Among 8 crystals that contain arsenic, one is sought whose transverse speed of sound equals 2.879 km/s to within 0.050 km/s. Candidates are calculated in turn with r2SCAN, using the unnamed plane-wave code.

For each of the candidates, the volume per atom is already known from previous calculations and is shown below.

| candidate | volume per atom (Å³) |
|---|---|
| InAs (wurtzite) | 28.492 |
| Ga6Sb3AsP2 (Pmm2) | 24.753 |
| Al6SbAs5 (P3m1) | 23.913 |
| Al2In2Sb3As (Amm2) | 30.430 |
| Al2Ga4As3P3 (P1) | 21.546 |
| OsAs2 (Pnnm) | 17.055 |
| AlGaAsN (P222_1) | 16.050 |
| In2CuAsSe2 (I-4m2) | 25.892 |

The selection is guided by a trend found earlier for crystals that contain arsenic: those with a larger volume per atom tend to have a lower transverse speed of sound.

1. The first candidate is In2CuAsSe2, for which the transverse speed of sound comes out as 2.091 km/s.
2. As the result falls short of the target, the next candidate should have a smaller volume per atom. Al2Ga4As3P3, with 21.546 Å³, gives 3.489 km/s.
3. According to a linear estimate, a volume per atom of approximately 23.442 Å³ should meet the target. The nearest of the remaining crystals is Al6SbAs5, whose volume per atom is 23.913 Å³, and the calculation gives 3.331 km/s.
4. Since the value is too high, Ga6Sb3AsP2 is calculated next, its volume per atom (24.753 Å³) being larger. The result is 2.856 km/s.

Since this result is within the tolerance, the crystal in question is the one looked for.